Finding a crystal with a target work function among films with (11-20) faces

This search targets a work function of 3.50 eV (within 0.05 eV) among 11 films with (11-20) faces. I calculate candidates one by one with LDA in CP2K 2026.2.

I start from the mean nearest-neighbour distance values of the candidates, known from earlier calculations and collected in the following table.

| candidate | crystal structure | film | mean nearest-neighbour distance (Å) |
|---|---|---|---|
| MoC(11-20) | WC type | 7.3 Å | 2.0949 |
| InHg(11-20) | – | 7 Å, Hg at the surface | 2.9454 |
| HgGeSb2(11-20) | R3m | 6.7 Å | 2.6433 |
| Al3CoCu(11-20) | P3m1 | 6.1 Å | 2.3771 |
| NiS(11-20) | R3m | 4.7 Å | 2.1676 |
| Zr(11-20) | hcp | 11.1 Å | 3.0034 |
| Ni2AsP(11-20) | P-6m2 | 8.7 Å | 2.2391 |
| Si3Ge2C(11-20) | P3m1 | 5.4 Å | 2.1258 |
| ZnCoAsBr(11-20) | R3m | 5.3 Å | 2.2950 |
| LaAl2Ge2(11-20) | P-3m1 | 6.4 Å | 2.6084 |
| Al2GaNi2(11-20) | P3m1 | 8.0 Å | 2.3573 |

For films with (11-20) faces, earlier results indicate that the work function is mostly smaller where the mean nearest-neighbour distance is larger. This guides my choice.

For the first candidate, MoC(11-20), the calculation gives 4.68 eV. Too high. A crystal with a larger mean nearest-neighbour distance comes next, namely InHg(11-20) at 2.9454 Å, which gives 4.42 eV. The value lies above the target, so I select Zr(11-20), with a larger mean nearest-neighbour distance of 3.0034 Å. I find 3.47 eV. This crystal matches the target of 3.50 eV within the tolerance, so it is the one I was looking for. The search took three runs.